This example searches 9 crystals that contain selenium for a formation energy of -0.441 eV/atom, within 0.040 eV/atom. Using SevenNet with SevenNet-0+D3(BJ), we calculate the candidates one by one.

Each candidate's mean atomic mass is known in advance. The values are as follows.

| candidate | mean atomic mass (u) |
|---|---|
| Sb4Se5S (Pmn2_1) | 91.40 |
| Ga8Te3Se3S2 (Cm) | 77.60 |
| In3Se2S (Cm) | 89.08 |
| GeSn3Se7S (Pm) | 84.47 |
| Sb2Se3 (C2/m) | 96.09 |
| Hf3Se2S4 (P-3m1) | 91.29 |
| MoSeS (R3m) | 68.99 |
| Sn3Se2S4 (C2/m) | 71.37 |
| ZrTiSe2S2 (P3m1) | 60.19 |

Earlier results for crystals that contain selenium show that those with a higher mean atomic mass mostly have a higher formation energy, and this guides the choice of candidates.

First we calculate MoSeS and obtain -0.883 eV/atom. Below the target: a higher mean atomic mass is needed, and Ga8Te3Se3S2, at 77.60 u, gives -0.504 eV/atom. A linear estimate from the two most recent results suggests a mean atomic mass of roughly 79.03 u. The closest candidate left is GeSn3Se7S, at 84.47 u, which yields -0.389 eV/atom. After three runs, it is worth taking stock. The rule behind the search, together with the values computed so far, places the wanted mean atomic mass between 77.60 u and 84.47 u. None of the candidates left to try has a value in that interval, so the search stops at this point. Of the crystals computed, GeSn3Se7S came closest, at -0.389 eV/atom.